### The band gap of BeCl2 (Ibam) as a function of biaxial strain in the (100) plane

We want to find the biaxial strain in the (100) plane at which BeCl2 (Ibam) has a band gap of 10.476 eV, to within 0.008 eV. The calculations use GLLB-SC in GPAW 26.7.0. The structures used here had already been relaxed with r2SCAN+D3(BJ). Only the settings -2, -1, 0, +1 and +2 % can actually be computed here.

The first run, at 0 %, gives 10.414 eV. The value is too low, and one run alone does not show the direction, so we add a run at +2 %. Result: 10.499 eV. Drawing a straight line through the last two results, we expect the target at about +1.5 %. At +1 %, the nearest setting we can use, the result is 10.457 eV. No setting works here. The settings +1 % and +2 % are neighbours, and the target 10.476 eV falls between their results without either being close enough. The best we can do is +1 %, at 10.457 eV. Interpolating linearly, the target would be hit at about +1.5 %.